Among 12 crystals of space group R3m that contain nitrogen, I'm looking for one whose formation energy comes to −1.72 eV/atom, within 0.07 eV/atom. Method: PBEsol in VASP 6.6.1, one candidate per run. From earlier calculations, the volume per atom of each candidate is already known:

```
candidate   volume per atom (Å³)
Ga4InSbN4                 15.021
Al7P3N4                   14.142
GaBAsN                    12.714
InBPN                     13.739
Zr3HfCN3                  11.940
HgSnN2                    16.249
Al3InSb3N                 24.258
HfTi3C3N                  10.345
Zr2TaNb2N5                10.978
ZrGe2N4                   11.341
HfTi4V2N7                  9.359
La2ScAlN4                 13.664
```

Among crystals of space group R3m that contain nitrogen, a larger volume per atom has mostly gone with a higher formation energy in earlier results, so the search uses that as a guide.

The first run is for Al7P3N4: −0.78 eV/atom.

Too high. Going to a smaller volume per atom, I picked HfTi3C3N (10.345 Å³), which gives −1.20 eV/atom.

The result is above the target, so the next candidate should have a smaller volume per atom. HfTi4V2N7 has 9.359 Å³ and comes out at −1.72 eV/atom.

Done. HfTi4V2N7 comes out at −1.72 eV/atom, within range of −1.72 eV/atom. That took three runs.